Target: a band gap of 4.335 eV, with a tolerance of 0.200 eV, from a pool of 12 crystals that contain nitrogen. We calculate candidates one by one with mBJ in VASP. Structure relaxation was done first, with PBE, and the values here build on those structures. Here is the mean atomic mass of every candidate, which we know beforehand.

| candidate | structure | mean atomic mass (u) |
|---|---|---|
| Si3N4 | P6_3/m | 20.0 |
| Mg3N2O8 | P2_1/c | 17.6 |
| In3BN4 | Pm | 51.4 |
| AlGaPN | R3m | 35.4 |
| SiGe3N4O2 | P1 | 33.4 |
| Al2GaBN4 | Pmm2 | 23.8 |
| YSc2N3 | Immm | 36.8 |
| HfSi4GeN8 | Pm | 34.0 |
| SiGeN2O | P2_1 | 28.9 |
| Al7GaN8 | P3m1 | 23.2 |
| GaAlN2 | Cm | 31.2 |
| Sc2Al2InN5 | C2/m | 32.9 |

In earlier results for crystals that contain nitrogen, the band gap was mostly smaller where the mean atomic mass was higher. This tells us which candidate to try next. The first candidate is Al2GaBN4, and its band gap comes out as 3.926 eV. Since that is too low, we choose Al7GaN8, with a lower mean atomic mass of 23.2 u, and obtain 4.378 eV. That matches the target 4.335 eV within the tolerance, so this is the crystal we wanted.